I looked for the biaxial strain in the (0001) plane that brings the density of SiGe (wurtzite) to 3.932 g/cm³, within 0.010 g/cm³, using PBEsol in GPAW 26.7.0. Only -2.4, -1.6, -0.8 and 0 % are available as settings for the runs, so intermediate values can't be checked directly.

The first setting tried is -1.6 %, which gives 4.010 g/cm³.
The value so far is too high. Since stretching a crystal usually lowers its density, the next setting to try is 0 %, which gave 3.904 g/cm³.
With the target bracketed by -1.6 % and 0 %, the next setting is -0.8 %, between them. That gives 3.956 g/cm³.
The target of 3.932 g/cm³ falls between the results for -0.8 % and 0 %, two neighbouring settings, yet neither one is close enough. -0.8 % comes nearest at 3.956 g/cm³. Interpolating linearly between them puts the target at roughly -0.43 %.